Sought: the share of Cd replaced by Mg at which CdS (zinc blende) has a density of 3.63 g/cm³, within 0.10 g/cm³. Calculations with PBEsol0 in VASP 6.6.1. Calculations can be run at 0, 25, 50, 75 and 100 % and at no other settings.

At 100 %: 2.10 g/cm³. The first run used the extreme setting, and its value was too low, so only settings on one side remain. Next is 75 %, giving 2.86 g/cm³.

A straight line through the last two runs reaches the target at about 50 %. The nearest available setting, 50 %, gives 3.57 g/cm³. That matches 3.63 g/cm³ within tolerance, and the search stops here, after three runs.